**Dependence of the density of WSe2 (P6_3/mmc) on the biaxial strain in the (0001) plane**

Calculations with MACE-MPA-0+D3(BJ), performed in MACE, are used to find the biaxial strain in the (0001) plane at which WSe2 (P6_3/mmc) has a density of 9.05 g/cm³, allowing a deviation of 0.01 g/cm³. Calculations are available only at the settings -0.5, 0, +0.5 and +1 %.

At 0 %, the first calculation yields 9.18 g/cm³. It is established that stretching a crystal usually lowers its density. Since the value so far is too high, the search moved to +1 %, where the calculation gave 9.04 g/cm³. This meets the target of 9.05 g/cm³ within the tolerance, and the search concludes after two runs. Exactly 9.05 g/cm³ would correspond, by interpolation between the runs, to about +0.929 %.